The question is which of 11 crystals that contain magnesium has a formation energy of −0.807 eV/atom, within 0.090 eV/atom. We calculate the formation energy with r2SCAN in the unnamed code, one candidate at a time. Below are the values of mean nearest-neighbour distance for all candidates, as obtained in earlier calculations.

```
candidate,structure,mean nearest-neighbour distance (Å)
MgTiSe3,R-3,2.5680
Ba4MgCdSn2,R-3m,3.6544
MgCo6Si4Ge2,P3m1,2.3486
MgWO4,I4_1/amd,1.8190
Mg5Sn2O7,C2/m,2.0458
MgTiTlAg,F-43m,2.9194
BaMg2As2,P-3m1,2.8313
Mg3Al2SnO8,Cm,1.9191
MgZn4Te5,R3m,2.6587
MgCu2SiSe2S2,Fmm2,2.2628
Mg2Cd2HgTeSe4,C2,2.6221
```

Earlier results for crystals that contain magnesium show that those with a larger mean nearest-neighbour distance mostly have a higher formation energy. We use this to guide the choice of candidates.

1. For the first candidate, Mg3Al2SnO8, the result is −2.826 eV/atom.
2. Since the value is too low, we picked MgTiTlAg, which has a larger mean nearest-neighbour distance of 2.9194 Å. The result is 0.058 eV/atom.
3. From a linear estimate through the last two points, the target corresponds to a mean nearest-neighbour distance near 2.6194 Å. The closest candidate left is Mg2Cd2HgTeSe4, at 2.6221 Å, which yields −0.872 eV/atom.

With this value inside the tolerance, the search is complete and this crystal is the answer.